Tuning SrCuO2 (Cmcm) to a chosen lattice parameter b by varying the pressure

This search asks which pressure gives SrCuO2 (Cmcm) a lattice parameter b of 15.7656 Å, within 0.0200 Å. The calculations are done with PBEsol in VASP. Runs can be done at 0, 5, 10, 15 and 20 GPa, but not at any setting in between or beyond.

At 5 GPa, the first result is 15.9999 Å. The value we have is too high, and we know that pressure usually shortens the lattice parameters. That points us to 15 GPa. This run gives 15.8460 Å. Drawing a straight line through the last two points puts the target near 20.2 GPa, so we run at 20 GPa, the closest setting available, and get 15.7769 Å. That falls close enough to 15.7656 Å, and the search is done.